Searching point defects in crystals that contain lead for a given defect formation energy

Our target is a defect formation energy of 2.21 eV, within 0.40 eV, among 11 point defects in crystals that contain lead. The defect formation energy is calculated one crystal at a time with PBEsol in the unnamed plane-wave code.

Here is the outward shift of the neighbours for each candidate, taken from earlier calculations.

```
candidate    crystal structure                                      defect  mean outward shift of neighbours (Å)
ZrTiPb2O6                 Pmm2                Pb vacancy, cell of 29 atoms                                 0.212
Na4AuPd3Pb4               C222         Pd-on-Na antisite, cell of 24 atoms                                −0.067
CaMo2PbO8                  I-4   O vacancy (site 2 of 2), cell of 23 atoms                                −0.032
Ca3La3Pb2                 R-3m         Ca-on-La antisite, cell of 32 atoms                                 0.015
ZrTi2Pb3O9                Pmm2                Ti vacancy, cell of 29 atoms                                 0.189
ZrHf2MoPb2                Immm                Zr vacancy, cell of 35 atoms                                −0.081
Ba2RuPbO6                 I4/m   O vacancy (6-fold site), cell of 29 atoms                                 0.012
ZnPdRuPb                  P4mm         Pb-on-Ru antisite, cell of 32 atoms                                 0.152
ScTaPb2O6                 Amm2  O vacancy (next to 1 Ta), cell of 29 atoms                                 0.284
GePb4C3                  P-4m2   C vacancy (site 1 of 2), cell of 31 atoms                                −0.218
SnPbB2O6                   R-3                 B vacancy, cell of 39 atoms                                 0.169
```

The choice is guided by earlier results for point defects in crystals that contain lead, in which those with a larger outward shift of the neighbours mostly have a higher defect formation energy.

Our first calculation, for the O vacancy in CaMo2PbO8, gives 4.94 eV. Since the result is above the target, we pick the Zr vacancy in ZrHf2MoPb2, with a smaller outward shift of the neighbours of −0.081 Å. Result: 2.54 eV. That is within the tolerance, so the search is over.